Among 16 crystals that contain gallium, one with a bulk modulus of 91 GPa is sought. The tolerance is 6 GPa. Candidates are calculated one after the other with SevenNet-l3i5 in SevenNet 0.13.0.

Earlier calculations supply the mean nearest-neighbour distance. The table gives it for every candidate.

| candidate | structure | mean nearest-neighbour distance (Å) |
|---|---|---|
| Ga3InCu4O8 | P-3m1 | 1.9114 |
| MgGaN | P4/nmm | 2.0400 |
| VGaGe | Fdd2 | 2.6076 |
| MgGaHC | P4/mmm | 2.1963 |
| YSc2GaN4 | R-3m | 2.2713 |
| Ga2In3As5 | Imm2 | 2.5599 |
| AlGa3Ag4O8 | R-3m | 2.0130 |
| GaIn2Sb3 | P3m1 | 2.7895 |
| Ga2SbAs | P3m1 | 2.5402 |
| GaIn5Sb4AsP | Cm | 2.6851 |
| AlGaSbAs | R3m | 2.5291 |
| GaNi3 | Cu3Au type | 2.5286 |
| GaTlSb2 | P-4m2 | 2.7721 |
| Sc2GaN3 | I4/mmm | 2.1462 |
| Y6GaInN8 | C2/m | 2.3792 |
| Ga2Cd3Pt3 | Pmm2 | 2.6287 |

The candidates are crystals that contain gallium. For such crystals that contain gallium, earlier results link a larger mean nearest-neighbour distance with a lower bulk modulus in most cases. The choice relies on this link.

Y6GaInN8 is calculated first. Its bulk modulus is 171 GPa. That is too high. The next candidate has a larger mean nearest-neighbour distance. It is GaTlSb2, with a mean nearest-neighbour distance of 2.7721 Å. It gives 36 GPa. Linear estimate: the target lies at a mean nearest-neighbour distance of about 2.6120 Å. Among those left, VGaGe is closest, with 2.6076 Å. It gives 152 GPa. A straight line through the last two results puts the target at a mean nearest-neighbour distance of about 2.6941 Å. Of the remaining candidates, GaIn5Sb4AsP comes nearest, at 2.6851 Å. It gives 42 GPa. The last two results define a straight line. It reaches the target at a mean nearest-neighbour distance of roughly 2.6506 Å. Ga2Cd3Pt3, at 2.6287 Å, is the nearest remaining crystal. It yields 88 GPa. It matches the target of 91 GPa. The search stops after five runs.